Finding a crystal with a set band gap among crystals that contain tin

Out of 10 crystals that contain tin, we want the one with a band gap of 3.9 eV within 0.1 eV. The band gap comes from RPBE calculations in SIESTA, done candidate by candidate. Keep in mind that the geometries were taken from a PBEsol relaxation done beforehand.

The table below lists the mean atomic mass of each candidate, which is already known.

```
candidate         mean atomic mass (u)
CdSnTeSe (Cm)                   109.42
MgCdGeSnO6 (R3)                  42.40
WSnO4 (Pnna)                     61.09
Ni3Sn (P6_3/mmc)                 73.70
GeSnO4 (P2_1/c)                  42.56
NbSnPb2O6 (P4mm)                 72.20
CdSnPbTe3 (I4mm)                136.85
CoIr3Sn4 (R3)                   138.80
MgZnGeSnO6 (R3)                  37.70
Si4GeSnO12 (C2)                  27.54
```

Earlier results tell us that for crystals that contain tin, the band gap is mostly smaller when the mean atomic mass is higher. That guides the choice here.

First up is NbSnPb2O6, with a result of 0.0 eV. To bring the value up we choose a lower mean atomic mass: Si4GeSnO12 has 27.54 u and gives 3.9 eV. That is within the tolerance, so this is the crystal we were looking for.